We look for the pressure at which the band gap of SiC (wurtzite) reaches 2.09 eV, within 0.01 eV, and answer this with LDA calculations in Quantum ESPRESSO. We restrict the search to 0, 5, 10, 15 and 20 GPa, since the setup allows runs at these settings only.

The first result is 2.13 eV, at 0 GPa. At the outermost setting the first run gives a value that is too high. The remaining candidates all lie on one side, and the next run, with 5 GPa, gives 2.09 eV. The value is close enough to 2.09 eV, so no further runs follow.